Wanted is the biaxial strain in the (0001) plane at which the volume per atom of ZrTe (WC type) comes to 24.035 Å³, give or take 0.030 Å³. The answer comes from calculations with PBE in VASP. Results can be obtained at -0.75, 0, +0.75 and +1.5 % only.

At 0 %, the first calculation gives 24.260 Å³.

So far the value is too high. It is known that stretching a crystal usually gives it more volume. This points to -0.75 % as the next setting. The result is 24.054 Å³. This meets the target of 24.035 Å³. The search took two runs.